Which of 12 crystals that contain sodium has a minimum direct gap of 1.101 eV, within 0.100 eV? We answer this by calculating one candidate at a time with PBEsol in VASP 6.6.1.

Earlier calculations already give the formation energy for every candidate. These values are collected in the following table.

```
candidate      structure  formation energy (eV/atom)
NaLaZn2Cd2P4          Pm                       -0.51
Na3BrCl2           P-3m1                       -1.78
KNaTiO3             C2/c                       -2.52
Na2NiO2           P2_1/m                       -1.21
Na3LiAgBr2Cl3       Imm2                       -1.47
NaBiTeSe             R3m                       -0.62
NaYSO               P3m1                       -1.96
NaLiTa2O6            R32                       -2.73
RbK3Na4Se4         P-43m                       -1.00
NaLiBi2O6            R32                       -1.21
NaLiSe2             P3m1                       -0.82
Na2Li2SeS            R3m                       -1.11
```

Earlier results for crystals that contain sodium show that those with a higher formation energy mostly have a smaller minimum direct gap. This guides the choice of the next candidate.

Run 1: Na3LiAgBr2Cl3, which gives 2.951 eV.

The value exceeds the target. A candidate with a higher formation energy is NaLaZn2Cd2P4 (-0.51 eV/atom), and its result is 0.711 eV.

The last two results, on a straight line, point to a formation energy of roughly -0.68 eV/atom. Among those left, NaBiTeSe is closest (-0.62 eV/atom). Result: 1.331 eV.

The search ran for three runs and did not find the wanted crystal. Both the rule that steered it and the results so far call for a formation energy between -0.62 eV/atom and -0.51 eV/atom. The list of untried candidates contains no crystal with a formation energy in that range. The closest result was that of NaBiTeSe, 1.331 eV.